I want to find, among 13 films that contain nitrogen, one with a minimum direct gap of 2.627 eV, within 0.100 eV. I compute the candidates one after another with r2SCAN in VASP. The table below lists the mean nearest-neighbour distance of each candidate, taken from earlier calculations.

| candidate | crystal structure | film | mean nearest-neighbour distance (Å) |
|---|---|---|---|
| InN(110) | zinc blende | 10.6 Å | 2.13 |
| ZnSiN2(100) | Pna2_1 | 10.5 Å | 1.76 |
| YAl2GaN4(010) | C2/m | 6.1 Å | 1.90 |
| ScInN2(010) | Pmmn | 4.6 Å | 2.22 |
| CdSiSbN(11-20) | P3m1 | 9.8 Å | 2.03 |
| ScGaN2(11-20) | P3m1 | 6.7 Å | 1.93 |
| InAlN2(010) | Cm | 5.0 Å | 1.90 |
| B2PN(11-20) | R3m | 7.2 Å | 1.63 |
| Ge2N2O(110) | Cmc2_1 | 4.9 Å | 1.75 |
| YSc2InN4(100) | I4/mmm | 9.3 Å | 2.24 |
| NaCNO(11-20) | R3m | 3.5 Å | 1.46 |
| KNO3(11-20) | R3m | 11.0 Å | 1.56 |
| YSc5N6(010) | Cmmm | 6.8 Å | 2.25 |

In earlier results for films that contain nitrogen, the ones with a larger mean nearest-neighbour distance have mostly shown a smaller minimum direct gap. This guides which candidate I try next.

1. I start with YSc2InN4(100). Its minimum direct gap comes out as 1.382 eV.
2. Since the result falls short of the target, I choose CdSiSbN(11-20), with a smaller mean nearest-neighbour distance of 2.03 Å. It yields 0.978 eV.
3. With CdSiSbN(11-20), the value moved away from the target. This shows that the mean nearest-neighbour distance is not the only thing that counts. I continue. Since the result falls short of the target, I choose Ge2N2O(110), with a smaller mean nearest-neighbour distance of 1.75 Å. It yields 2.602 eV.

The result is close enough to 2.627 eV, so this crystal is my answer.